**Dependence of the density of Nb (bcc) on biaxial strain in the (001) plane**

The aim is to find the biaxial strain in the (001) plane for which Nb (bcc) has a density of 8.98 g/cm³, to within 0.01 g/cm³. Calculations with PBEsol, carried out in Quantum ESPRESSO 7.5, serve this purpose. Results can be obtained at -1.5, -0.75, 0, +0.75 and +1.5 %, and at no other settings.

At 0 %, the first run produces a value of 8.84 g/cm³.

The result so far is too low. The relation that stretching a crystal usually lowers its density determines the side on which the search continues, and the calculation at -1.5 % yields 8.97 g/cm³.

The target is thereby reached within the tolerance, and the search closes after two runs.